Exercise: which of 13 crystals of space group C2 has a band gap of 3.888 eV, within 0.100 eV? The band gap is calculated with PBE in the unnamed plane-wave code, one candidate at a time. Earlier calculations give the formation energy of each candidate. They are listed below.

| candidate | formation energy (eV/atom) |
|---|---|
| YSc2Al2GaN6 | -1.146 |
| Cu2As2O7 | -0.900 |
| CsMnAs2Te7 | -0.148 |
| ZrHf2Ti4SnO16 | -2.961 |
| Nb2ZnCdO7 | -2.143 |
| YSc4GaN6 | -1.467 |
| YSc4InN6 | -1.449 |
| AlInHgTe2Se2 | -0.456 |
| YSc4AlN6 | -1.628 |
| SrAg4SnO4 | -0.892 |
| TiSi2CO8 | -2.283 |
| Co3RuN | 0.325 |
| Al5In3As2P6 | -0.448 |

To choose, we look at earlier results for crystals of space group C2. There, a smaller band gap mostly goes with a higher formation energy.

1. We start with Nb2ZnCdO7. The result is 3.236 eV.
2. We are too low. A crystal with a lower formation energy should help. TiSi2CO8 has -2.283 eV/atom and gives 3.838 eV.

The search ends here, since this crystal is the one we looked for.